We have 12 crystals of space group P4/mmm. We want one with a Debye temperature of 473.7 K, give or take 10.0 K. Each candidate is calculated separately with MACE-MPA-0 in MACE. Before we start, let us look at what is known. Earlier calculations provide the mean nearest-neighbour distance of each candidate. The table lists them.

| candidate | mean nearest-neighbour distance (Å) |
|---|---|
| BaZrAl2O6 | 2.02 |
| Y2BiSb | 3.14 |
| TaIr2Mo | 2.76 |
| ZrTaC2 | 2.29 |
| TiAl2Ag | 2.79 |
| GaRh5P | 2.48 |
| TiTaNb2C4 | 2.23 |
| Co2RuMo | 2.60 |
| Mg2ZrHfO6 | 2.17 |
| SrZnO2 | 2.41 |
| Ti2AlGa | 2.81 |
| Zr2CN | 2.32 |

Earlier work on crystals of space group P4/mmm gives us a hint. If the mean nearest-neighbour distance is larger, the Debye temperature is mostly lower. We follow this hint when choosing. Let us begin with ZrTaC2. Its Debye temperature is 665.5 K. This result is too high. So we pick a crystal with a larger mean nearest-neighbour distance. We choose TiAl2Ag, whose mean nearest-neighbour distance is 2.79 Å. It gives 470.1 K. This is the crystal we were looking for. The search stops here.